Minimum direct gap of GaS (R-3m) as a function of number of layers

The aim is to find the number of layers at which the minimum direct gap of GaS (R-3m) equals 1.794 eV to within 0.040 eV. Calculations were performed with PBE+D3(BJ) in GPAW 26.7.0 with local orbitals. Within this data set, the setting takes the values 1, 2, 3 and 4 layers only.

At 1 layer, the first calculation yields 2.525 eV. A value that is too high at the very end of the range leaves only the settings on one side to be tried, and the search accordingly moved to 2 layers, where the result was 2.012 eV. The previous change moved the value toward the target without reaching it. Continuing in the same direction, the run at 4 layers gives 1.667 eV. Since the results at 2 layers and 4 layers bracket the target, 3 layers was chosen next. It gives 1.792 eV. This is within the tolerance, and the search ends after four runs.